Among 11 crystals that contain mercury, we want one whose elastic constant C11 is 83 GPa, within 2 GPa. The elastic constant C11 is calculated for each candidate in turn, with PET-OMat-S in UPET 0.3.1.

We already have the volume per atom of every candidate from earlier calculations. The table sums it up.

```
candidate,volume per atom (Å³)
Cd3HgTe3S (P3m1),33.81
ZnAl6Hg (P4/mmm),17.49
MnAl4HgSe8 (F-43m),23.07
HgPb2Te2Se (I4/mmm),32.73
MgHg5Te3Se3 (P3m1),33.23
HgZnTe2 (P6_3mc),33.14
Hg3SeS2 (P31m),28.25
AuHg2 (P4/mmm),25.81
Zn2NiHg (P4/mmm),15.94
MgHg4Se5 (I-4m2),30.00
Na4HgSb2 (R-3m),34.57
```

Earlier work on crystals that contain mercury gives a useful rule of thumb: larger volume per atom, mostly lower elastic constant C11. That is what steers the next pick. The first candidate is HgZnTe2, and its elastic constant C11 comes out at 58 GPa. The result is below target, so a smaller volume per atom is called for. AuHg2 has 25.81 Å³ and comes out at 30 GPa. The result for AuHg2 goes the opposite way from what the rule of thumb suggests. Clearly more than volume per atom is at play here. We keep going. Since the value is too low, we try Zn2NiHg, which has a smaller volume per atom of 15.94 Å³. Result: 96 GPa. From the last two runs, a linear estimate suggests a volume per atom near 17.88 Å³. ZnAl6Hg is closest among the rest at 17.49 Å³, and it comes out at 94 GPa. Since the value is too high, we try MnAl4HgSe8, which has a larger volume per atom of 23.07 Å³. Result: 82 GPa. The search is done, since this crystal is the match. Total: five runs.